We search 14 crystals that contain aluminium for a minimum direct gap of 3.67 eV within 0.10 eV, calculating each candidate separately with PBEsol in VASP.

From earlier calculations, the formation energy of every candidate is known:

| candidate | formation energy (eV/atom) |
|---|---|
| Al7GaP8 (R3m) | -0.5521 |
| YbLaAl2O6 (P-3m1) | -3.2797 |
| Al3InB2N6 (P1) | -1.0365 |
| Al2Ga2Bi2O9 (Pbam) | -2.1524 |
| Al2InP3 (Cm) | -0.4390 |
| Mg2AlTlCl8 (Cmmm) | -1.5026 |
| Al2GaInSb4 (Pmm2) | -0.0951 |
| Sc2AlGa3PN5 (P3) | -1.0422 |
| Sc3Al4GaN8 (Cm) | -1.4283 |
| ScAl2InO6 (Imm2) | -2.8201 |
| Al2In5As6P (Imm2) | -0.2508 |
| AlAgSiS4 (I-4) | -0.7222 |
| Y2Al5N7 (R-3m) | -1.3178 |
| Al2Ga3Sb4P (Imm2) | -0.1474 |

Among crystals that contain aluminium, a higher formation energy mostly goes with a smaller minimum direct gap, according to earlier results. The search uses this to pick candidates.

The search begins with Al2GaInSb4, which gives 0.49 eV. Since the value is too low, we move to a lower formation energy and calculate ScAl2InO6 (-2.8201 eV/atom), which yields 2.40 eV. The result falls short of the target. We pick YbLaAl2O6, with a lower formation energy of -3.2797 eV/atom, and obtain 3.73 eV. This crystal meets the target, and the search ends.